Finding the pressure that gives AlB3N4 (P-6m2) a set minimum direct gap

The question is which pressure brings the minimum direct gap of AlB3N4 (P-6m2) to 2.99 eV, within 0.01 eV. Each run uses r2SCAN+D4 in VASP. Available settings for runs: 0, 0.5, 1 and 1.5 GPa, and none in between.

Run one: 0 GPa, with 3.09 eV. The first run used the extreme setting and gave a value that is too high, so only settings on one side remain. The next is 0.5 GPa, which gives 3.02 eV.

The step helped but fell short. A run further on, at 1 GPa, yields 2.95 eV. No available setting hits 2.99 eV. The results for the neighbours 0.5 GPa and 1 GPa bracket it without either falling within tolerance. The best is 0.5 GPa at 3.02 eV. Linear interpolation estimates about 0.71 GPa.